Which of 16 crystals that contain lanthanum has a minimum direct gap of 5.585 eV, within 0.100 eV? We calculate the minimum direct gap candidate by candidate with HSE06 in the unnamed plane-wave code. A relaxation with PBE precedes these calculations and fixes the structures. The following table gives the known mean atomic mass of each candidate:

| candidate | structure | mean atomic mass (u) |
|---|---|---|
| LaYAl2O6 | P4/mmm | 37.78 |
| LaB3O6 | C2 | 26.73 |
| LaAgSO | I-4m2 | 73.71 |
| LaCuO2 | R-3m | 58.61 |
| LaLuO3 | I4/mcm | 72.38 |
| LaGaO3 | I4/mcm | 51.33 |
| LaScTa2O8 | Cm | 56.15 |
| KLaTi2O6 | Pmm2 | 36.97 |
| LaHO | Fddd | 51.97 |
| LaNbO4 | I4_1/a | 49.30 |
| LaYAl2O6 | Imm2 | 37.78 |
| LaScAl2O6 | R32 | 33.38 |
| LaScSi2O7 | C2 | 32.00 |
| KLaTi2O6 | P4/mmm | 36.97 |
| LaGaO3 | R-3c | 51.33 |
| LaLuAl2O6 | R32 | 46.38 |

Among crystals that contain lanthanum, a higher mean atomic mass has mostly gone together with a smaller minimum direct gap in earlier results, and the search makes use of this. Candidate one is LaB3O6, which yields 6.939 eV. Too high. Next comes LaYAl2O6 (P4/mmm), with a higher mean atomic mass of 37.78 u. We obtain 4.709 eV. A linear estimate from the last two results places the target near a mean atomic mass of 33.44 u. We take LaScAl2O6, the closest remaining candidate at 33.38 u, and obtain 5.579 eV. This crystal matches the target of 5.585 eV, and the search stops after three runs.